# Selecting from crystals that contain indium a crystal with a wanted density of states near the Fermi level

Problem: 12 crystals that contain indium are candidates for a density of states near the Fermi level of 0.236 states/eV per atom, within 0.010 states/eV per atom. We calculate them one by one with PBE+D4 in CP2K. Known beforehand is the mean atomic mass of every candidate:

```
candidate	structure	mean atomic mass (u)
AlIn2Sb2N	P3m1	85.69
GaInSbN	Pm	80.08
InBiTeO	P4/nmm	116.85
GaIn3Bi4	Pmm2	156.26
InCdTeSe	P4/mmm	108.45
AlInSbN	P3m1	69.39
GaInAs2	R-3m	83.60
In3AsN2	Imm2	74.57
InBSbN	P3m1	65.35
CaIn2BiP	P6_3mc	101.93
In2PN	P3m1	68.66
In2Cd	I4/mmm	114.02
```

Earlier results for crystals that contain indium show that a higher mean atomic mass mostly goes with a higher density of states near the Fermi level. This guides the choice.

First, CaIn2BiP. Its density of states near the Fermi level comes out as 0.126 states/eV per atom.

The result is below the target, so we move to a higher mean atomic mass and take InBiTeO, at 116.85 u. Result: 0.432 states/eV per atom.

A linear estimate places the target at about 107.29 u in mean atomic mass. Of the remaining crystals, InCdTeSe (108.45 u) is nearest. Result: 0.227 states/eV per atom.

This is the one looked for. It agrees with 0.236 states/eV per atom within the tolerance.